Which of 9 films with (11-20) faces that contain oxygen has a work function of 5.20 eV, within 0.06 eV? The work function is calculated with PBEsol in VASP, one candidate at a time.

The table lists the mean nearest-neighbour distance for each candidate, taken from earlier calculations.

| candidate | crystal structure | film | mean nearest-neighbour distance (Å) |
|---|---|---|---|
| Ti2O(11-20) | CdI2 type | 7.4 Å | 2.0055 |
| InCuO2(11-20) | P3m1 | 5.1 Å | 1.9882 |
| LiNiSO(11-20) | R3m | 4.6 Å | 1.9314 |
| LiOsO3(11-20) | R3c | 5.0 Å | 1.8703 |
| LiCoO2(11-20) | R-3m | 7.0 Å | 1.8959 |
| Ga2InCuO4(11-20) | P-6m2 | 7.5 Å | 1.9232 |
| Ce2SO2(11-20) | P-3m1 | 3.9 Å | 2.2809 |
| V2CO(11-20) | R-3m | 5.9 Å | 1.9562 |
| Na2LiSbO4(11-20) | P-6m2 | 7.2 Å | 1.9800 |

The choice draws on earlier results for films with (11-20) faces that contain oxygen: there, a larger mean nearest-neighbour distance usually comes with a smaller work function.

1. The search starts with Na2LiSbO4(11-20), which gives 4.35 eV.
2. Too low, so the search moves to a smaller mean nearest-neighbour distance and takes LiCoO2(11-20) (1.8959 Å), which yields 4.35 eV.
3. This is too low, so the next candidate has a smaller mean nearest-neighbour distance: LiOsO3(11-20), at 1.8703 Å. It gives 5.20 eV.

This is the crystal the search was looking for.